To find the share of Se replaced by S at which HgSe (wurtzite) has a Debye temperature of 142.59 K (within 0.60 K), I did a series of r2SCAN runs with the unnamed plane-wave code. I should mention that I'm limited to 0, 25, 50, 75 and 100 %, and runs at any other setting aren't possible.

To begin with I did a run at 50 % and got 147.21 K. Since the result is above the target and one run says nothing about the direction, I ran a second calculation at 100 %, which came to 159.10 K.

A straight line through the last two runs reaches the target at about 31 %. The nearest available setting is 25 %, which gave 144.14 K. The change was in the right direction, only too small. The next run, further on at 0 %, gave 141.29 K. So the search ends without a match. The target, 142.59 K, falls between the results for the neighbouring settings 0 % and 25 %, and neither is within the tolerance. The closest result is 141.29 K, for 0 %. On a straight line between the two, the target would be met at about 11 %.